The aim is to find the pressure that brings the lattice parameter a of RhIrO4 (Cmmm) to 6.21 Å within 0.01 Å. We calculate this with PET-OMAD-S in UPET 0.3.1. We compute this quantity only at 0, 4, 8, 12 and 16 GPa.

The search begins at 0 GPa, which yields 6.31 Å. Because pressure usually shortens the lattice parameters and the present value is too high, we choose 4 GPa as the next setting. It gives 6.27 Å. Moving further, to 8 GPa, gives 6.24 Å, as the previous step went the right way but stopped short of the target. The straight line through the two most recent points crosses the target at roughly 12.0 GPa. Running at 12 GPa, as close as the settings allow, gives 6.21 Å. With this value inside the tolerance around the target of 6.21 Å, the search concludes.

The runs appear below in the sequence in which we performed them.

| pressure (GPa) | a (Å) |
|---|---|
| 0 | 6.31 |
| 4 | 6.27 |
| 8 | 6.24 |
| 12 | 6.21 |